# Search among crystals that contain lanthanum for a crystal with a specified formation energy

To identify a crystal with a formation energy of −2.728 eV/atom (tolerance 0.080 eV/atom) among 9 crystals that contain lanthanum, SevenNet-0 calculations were run in SevenNet for one candidate at a time.

For all candidates, the mean atomic mass had been determined previously. The values are listed below.

```
candidate    structure  mean atomic mass (u)
LaMgAlO4          I4mm                  36.3
La2ScBiO6           R3                  62.8
LaAuSi          I4_1md                 121.3
La3Y3Ta2O14         Pm                  57.7
LaLuAl2O6         Imm2                  46.4
LaAs         NiAs type                 106.9
SrLiLaZr3O9       P3m1                  43.4
La2AsN          P4/nmm                  91.7
Sr2LaNbO6       P4/mmm                  50.3
```

For crystals that contain lanthanum, previous results indicated that a higher mean atomic mass was mostly accompanied by a higher formation energy. This trend was used to choose the next candidate. The search began with La2AsN, which gave −1.431 eV/atom. As the last result was too high, the search moved to a lower mean atomic mass and took Sr2LaNbO6 (50.3 u), giving −2.732 eV/atom. This matched the target of −2.728 eV/atom within the tolerance, so this crystal was the one being looked for.